Searching crystals that contain sulfur for a target volume per atom

Calculations with r2SCAN in VASP, made for one candidate at a time, are to find which of 13 crystals that contain sulfur has a volume per atom of 21.1 Å³, within 0.5 Å³. The search can draw on the mean atomic mass of each candidate, already known and given in the table below.

```
candidate,structure,mean atomic mass (u)
Na3YIn2S6,C2/m,48.32
MgZn3Sb2S,P4/mmm,70.86
CdHgS2,P-4m2,94.28
Zn2Hg2SeS3,P3m1,88.39
Sn5Se3S2,R-3m,89.46
ScNbCS,R3m,45.48
Cd3SnTe2S2,P4/mmm,96.91
ScCuS2,P-4m2,43.16
Cd3Se2S,Cm,87.87
Be8S7O,Imm2,19.53
CdHg3Te2SeS,Cm,135.05
Ag8S,Immm,99.45
V3Au2TeS6,P-62m,72.23
```

Among crystals that contain sulfur, a higher mean atomic mass has mostly gone together with a larger volume per atom in earlier results, and the choice of candidates follows this trend.

The first candidate is Sn5Se3S2, whose volume per atom comes out as 26.0 Å³.

Too high a result calls for a lower mean atomic mass. The choice falls on MgZn3Sb2S, whose mean atomic mass is 70.86 u, and it gives 24.0 Å³.

By a linear estimate, a mean atomic mass of about 43.89 u should meet the target. Among the remaining crystals, ScCuS2 lies nearest with 43.16 u. Its result is 20.9 Å³.

The value matches 21.1 Å³ within the tolerance, so this is the crystal sought.